# A target formation energy among crystals that contain tungsten

For 13 crystals that contain tungsten, rev-vdW-DF2 calculations in VASP 6.6.1 determine the formation energy one crystal at a time until one matches -0.89 eV/atom within 0.04 eV/atom. Each candidate already has a volume per atom from earlier calculations. The table collects these values.

```
candidate,structure,volume per atom (Å³)
HfWSe4,P3m1,22.686
W3MoTe8,Pmm2,25.443
TaWP2I2,P-6m2,21.286
TaWSe4,P2/m,21.139
VWSeS3,P3m1,18.117
Nb3WTeSe4S3,Cm,21.377
WMo3Te7S,P3m1,24.336
MnWSe2S2,P3m1,18.382
W3MoS8,P-6m2,17.903
W3MoTe4Se4,Cm,23.280
WSnS4,Cm,20.731
W4Se5O3,Cm,17.516
NbW3Se8,Pm,21.089
```

Among crystals that contain tungsten, a larger volume per atom mostly goes with a higher formation energy, according to earlier results. The search uses this to pick candidates.

1. First, we calculate MnWSe2S2 and obtain -0.62 eV/atom.
2. Since the value is too high, we move to a smaller volume per atom and calculate W4Se5O3 (17.516 Å³), which yields -1.03 eV/atom.
3. A linear estimate from the last two results places the target near a volume per atom of 17.812 Å³. The closest remaining candidate is W3MoS8, at 17.903 Å³, which yields -0.99 eV/atom.
4. To raise the value, the next candidate is VWSeS3, with a larger volume per atom of 18.117 Å³. It gives -0.90 eV/atom.

The result falls within the tolerance of the target, so this crystal is the one sought, found after four runs.